We want to find the share of Hf replaced by Ti that brings the density of HfSe2 (P2_1/c) to 6.12 g/cm³, within 0.10 g/cm³. The density is calculated with MS0, using VASP. The available settings are limited to 0, 25, 50, 75 and 100 %, and no runs are possible between or beyond them.

We start at 0 %, which gives 7.99 g/cm³. The starting setting sat at the edge of what is available, and the value it produced is too high. That leaves only settings on one side. Running 25 % next gives 7.38 g/cm³. A straight line through the last two runs reaches the target at about 77 %. The nearest available setting is 75 %, which gives 6.09 g/cm³. The value falls within the tolerance of the target, which completes the search in three runs.